PET-MAD-S 1.6 calculations in UPET 0.3.1 are used to find, among 13 crystals of three elements, one with a mean nearest-neighbour distance of 2.47 Å. A result within 0.04 Å counts as a match. Candidates are calculated one by one. The mean atomic mass of each candidate is already known and listed below.

```
candidate	structure	mean atomic mass (u)
CsZrBr3	P6_3/mmc	92.8
CoNi3Si8	Pmmm	38.3
ScAlO3	R3m	24.0
PdSn2Pb2	P2/c	151.6
TiTaC2	R3m	63.2
CdSnN2	R3m	64.8
ScTaRu2	Heusler	107.0
Sr2PdO3	Immm	54.9
AlB4As5	R3m	44.5
CdPbSe2	P3m1	119.4
Zn4TeSe3	Amm2	78.3
Zr2TaC3	I4/mmm	66.6
Ga2BC2	I4/mmm	34.9
```

Earlier data on crystals of three elements link the mean atomic mass to the mean nearest-neighbour distance. A higher mean atomic mass there mostly means a larger mean nearest-neighbour distance. This directs the search. Starting with Ga2BC2 gives 1.68 Å. This is too low. A crystal with a higher mean atomic mass is next: ScTaRu2, with 107.0 u. It gives 2.75 Å. The last two points, joined by a straight line, reach the target near a mean atomic mass of 88.1 u. CsZrBr3 is the nearest candidate left (92.8 u). It gives 2.98 Å. The result for CsZrBr3 moved away from the target, against the rule of thumb. The mean atomic mass is not all that counts. Since the value was above the target, we chose a crystal with a lower mean atomic mass. The choice was AlB4As5, at 44.5 u, which gave 2.10 Å. A straight line through the last two results puts the target at a mean atomic mass of about 64.8 u. Of the candidates left, CdSnN2 comes nearest, with 64.8 u. It gives 2.08 Å. The run for CdSnN2 went the wrong way. The mean atomic mass evidently does not settle the outcome by itself. With the value too low, the next choice is Zn4TeSe3, whose mean atomic mass of 78.3 u is higher. The calculation gives 2.48 Å. That is close enough to 2.47 Å. This crystal is the one looked for.